The aim of this series of runs is to find the biaxial strain in the (0001) plane at which the strain normal to the plane of ZnCd2HgS4 (P3m1) reaches 0.87 %, within 0.10 %. Each run is a PET-OMAD-S calculation in UPET 0.3.1. Runs can be carried out at -1.6, -0.8, +0.8 and +1.6 % and at no other settings.

A first calculation at +1.6 % returns −1.35 %. The value so far was too low, and since a crystal that is stretched in a plane usually gets thinner across it, the search moved to +0.8 %, which gave −0.68 %. Drawing a straight line through the two most recent results puts the target at about −1.05 %. The closest setting that can be used is −0.8 %, which gives 0.63 %. That step moved toward the target without reaching it. Going further in the same direction, the run at −1.6 % gives 1.31 %. No setting met the tolerance. −1.6 % and −0.8 % are neighbouring settings whose results lie on either side of the target of 0.87 %, but neither comes close enough. The closer of the two is −0.8 %, with 0.63 %, and a straight line between the two results reaches the target at about −1.08 %.